**A search over crystals that contain potassium for a given mean nearest-neighbour distance**

Which of these 11 crystals that contain potassium has a mean nearest-neighbour distance of 3.40 Å, within 0.05 Å? To find out, I calculate the mean nearest-neighbour distance for one candidate at a time with r2SCAN+D4 in VASP 6.6.1. For every candidate the mean atomic mass is already available, as shown in the following table.

| candidate | structure | mean atomic mass (u) |
|---|---|---|
| CsKS | half-Heusler | 68 |
| KCl | rock salt | 37 |
| K4ICl3 | Pm-3m | 49 |
| K4SeS | R-3m | 45 |
| CsKBi2O6 | Fm-3m | 69 |
| CsKSe | half-Heusler | 84 |
| K4Br3Cl | Im-3m | 54 |
| K2Se | antifluorite | 52 |
| KCdSb | P4/nmm | 91 |
| KN3 | R-3m | 20 |
| CsKTe | half-Heusler | 100 |

What helps here is that, for crystals that contain potassium, earlier results show a higher mean atomic mass mostly going with a larger mean nearest-neighbour distance. I picked candidates on that basis. The first calculation, for KCl, gave 3.13 Å. Too low, so the search moved to a higher mean atomic mass. The next candidate, K4SeS with 45 u, gave 3.22 Å. Since the result is below the target, I moved to a higher mean atomic mass and took K2Se (52 u), which gave 3.32 Å. Drawing a straight line through the last two results, the target should lie near a mean atomic mass of 58 u. The closest remaining candidate is K4Br3Cl (54 u), which gave 3.39 Å. That matches the target of 3.40 Å within the tolerance, so this is the crystal I was looking for. It took four runs to find it.